The aim was to find the biaxial strain in the (001) plane at which the volume per atom of GaP (zinc blende) reached 20.66 Å³, within 0.04 Å³. This was done with PET-OMAD-S calculations in UPET. The calculations were restricted to the settings 0, +1.2, +2.4 and +3.6 %, and no other values were accessible.

The first value obtained, at 0 %, was 20.11 Å³. Because stretching a crystal usually gives it more volume, and the value obtained so far was too low, the appropriate next setting was +1.2 %. It gave 20.34 Å³. A straight line through the last two runs reached the target at about +2.9 %. The nearest available setting was +2.4 %, which gave 20.57 Å³. The change had been in the right direction but too small, so +3.6 % was tried next and gave 20.79 Å³. No setting met the tolerance. The neighbouring settings +2.4 % and +3.6 % bracketed the target of 20.66 Å³, and the nearer result came from +2.4 %, at 20.57 Å³. Linear interpolation between them placed the target at about +2.9 %.

The table below collects every run from this section, in the order in which they were performed.

```
strain (%)  volume per atom (Å³)
0                          20.11
1.2                        20.34
2.4                        20.57
3.6                        20.79
```